Screening crystals that contain zirconium by formation energy

The search is for a crystal among 15 crystals that contain zirconium whose formation energy is −0.655 eV/atom, within 0.100 eV/atom. Candidates are calculated one at a time with PBEsol in VASP.

From earlier calculations, the volumes per atom of the candidates are as follows.

```
candidate            volume per atom (Å³)
Zr3Ti2O10 (C2/m)                     10.4
ZrTi3Si8 (Pmm2)                      14.5
Zr2Al (P6_3/mmc)                     20.0
Zr3Ta2Al (R32)                       19.5
Zr5AuSn3 (P6_3/mcm)                  21.2
Zr5Bi4 (P6_3/mcm)                    23.2
SrZrAl2O6 (I-42m)                    10.1
Zr3Hf3C2N2 (R-3)                     14.3
ZrZn3 (Cu3Au type)                   16.1
Zr3SiO8 (Cmmm)                       11.4
ZrTi2Pb3O9 (Pmm2)                    13.3
Zr2MoN3 (Immm)                       11.1
ZrNb3 (Cmmm)                         18.5
DyZrHf2 (Pmm2)                       23.1
Zr2HfCN2 (P3m1)                      12.0
```

Previous results for crystals that contain zirconium show volume per atom and formation energy rising mostly together, those with a larger volume per atom having a higher formation energy. This guides the selection.

1. Zr2MoN3 is taken first, with a result of −1.427 eV/atom.
2. The result is too low. The next candidate therefore has a larger volume per atom: Zr3Hf3C2N2, at 14.3 Å³, which gives −1.162 eV/atom.
3. A linear estimate from the last two results places the target near a volume per atom of 20.4 Å³. The closest remaining candidate is Zr2Al, at 20.0 Å³, which yields −0.370 eV/atom.
4. By a linear estimate, a volume per atom of about 17.9 Å³ should meet the target. Among the remaining crystals, ZrNb3 lies nearest with 18.5 Å³. Its result is 0.059 eV/atom.
5. The result for ZrNb3 moved away from the target, against the rule of thumb, so the volume per atom is not all that counts. The search goes on. Since the value is too high, ZrZn3 is chosen next for its smaller volume per atom of 16.1 Å³. It yields −0.265 eV/atom.
6. This is too high, so a crystal with a smaller volume per atom comes next: ZrTi3Si8, with a volume per atom of 14.5 Å³. It gives −0.686 eV/atom.

This crystal is therefore the one sought, and the search ends.